For MgSiO3 (Cmcm), the question is at which pressure the volume per atom reaches 8.29 Å³, within 0.01 Å³. Calculations with PET-OMat-S in UPET answer it one run at a time. It helps to keep in mind that the calculations cover just 0, 1.5, 3 and 4.5 GPa, and nothing beyond these settings.

The first run, at 0 GPa, gives 8.41 Å³.

With the current result too high, physics offers a clear hint: pressure lowers the volume per atom. Following that hint, the search moves to 1.5 GPa, which gives 8.35 Å³.

A linear estimate from the last two runs puts the target near 3.0 GPa. The nearest setting we can use is 3 GPa, and it yields 8.29 Å³.

That result lies within the tolerance, and the search ends here, after three runs.